# Locating a crystal with a specified maximum zone-centre phonon frequency without LO shift among crystals of four elements

To find a crystal among 15 crystals of four elements with a maximum zone-centre phonon frequency without LO shift of 231.63 cm⁻¹, within 20.00 cm⁻¹, the candidates were calculated one by one with PBEsol, using VASP.

Before the search, the bulk modulus of every candidate was available from earlier work, and these values were tabulated as follows.

| candidate | bulk modulus (GPa) |
|---|---|
| Cd2SnSe2S (I4mm) | 65.2 |
| HfZn2SnO6 (R3) | 184.8 |
| CaMg2SbN (P4/mmm) | 73.4 |
| Al2GaAs2P (Cm) | 76.3 |
| BaZnC2O6 (R-3m) | 84.8 |
| TiVCN (P3m1) | 300.9 |
| Al2BAs2P (I-4m2) | 92.0 |
| ScAlGa2N4 (P-42m) | 176.0 |
| Ba2MgSO6 (Fm-3m) | 137.7 |
| YSc2Al3N6 (C2/m) | 209.6 |
| Ba2TaAlO6 (P4/mmm) | 172.7 |
| GaAuSiSe4 (I-4) | 39.7 |
| Al3NiRhIr (P4mm) | 209.4 |
| Na3CaYTe4 (P-43m) | 27.8 |
| ZrHf2CN2 (I4mm) | 271.7 |

Earlier results for crystals of four elements showed that those with a higher bulk modulus mostly had a higher maximum zone-centre phonon frequency without LO shift, and this guided the choice of candidates. The first candidate was Al2BAs2P, whose maximum zone-centre phonon frequency without LO shift came out as 590.59 cm⁻¹. As the result lay above the target, Na3CaYTe4 was taken next for its lower bulk modulus of 27.8 GPa, and it gave 223.27 cm⁻¹. This crystal therefore matched the target of 231.63 cm⁻¹, and the search was complete after two runs.